The question is which pressure gives Bi2Se3 (R-3m) a density of 8.300 g/cm³, allowing 0.070 g/cm³. It is settled by MACE-MPA-0+D3(BJ) calculations in MACE 0.3.16. The data cover the settings 0, 1.5, 3 and 6 GPa and no others.

The first run, at 0 GPa, gives 7.689 g/cm³. So far the result is too low, and pressure raises the density. The search therefore moves to 3 GPa, which gives 8.144 g/cm³. The last step went the right way but not far enough, so the next run goes further, to 6 GPa. It gives 8.487 g/cm³. The target of 8.300 g/cm³ lies between the results for the neighbouring settings 3 GPa and 6 GPa, but neither result is within the tolerance. The closest is 3 GPa, with 8.144 g/cm³. A straight line between the two results reaches the target at about 4.4 GPa.

All runs are collected in the following table, in the order carried out.

| pressure (GPa) | density (g/cm³) |
|---|---|
| 0 | 7.689 |
| 3 | 8.144 |
| 6 | 8.487 |